Among 10 crystals that contain nitrogen, the aim is a longitudinal speed of sound of 6.7 km/s (tolerance 0.1 km/s). Candidates are calculated one by one using PBE in VASP.

Each candidate's mean atomic mass, known in advance, is given in the table.

| candidate | structure | mean atomic mass (u) |
|---|---|---|
| ZrVN2 | P-6m2 | 43 |
| YN | rock salt | 51 |
| Sc5InN6 | Cmmm | 35 |
| AlBN2 | P-4m2 | 16 |
| TaN | WC type | 97 |
| Al3PN2 | Imm2 | 23 |
| LaSc2AlN4 | P2/m | 39 |
| YSc2AlN4 | C2/m | 33 |
| Y2ScInN4 | C2/m | 49 |
| CaMg2N2 | P-3m1 | 23 |

Among crystals that contain nitrogen, previous calculations indicate that those with a higher mean atomic mass tend to have a lower longitudinal speed of sound. The search uses this trend. First, Y2ScInN4 is calculated, yielding 7.0 km/s. Too high: the next candidate needs a higher mean atomic mass. YN, at 51 u, yields 7.4 km/s. Against expectation, the value for YN moved away from the target, showing that mean atomic mass is not all that counts. Since the value lies above the target, we choose TaN, a crystal with a higher mean atomic mass (97 u). It returns 6.7 km/s. With the target of 6.7 km/s met, this crystal is the one sought, found after three runs.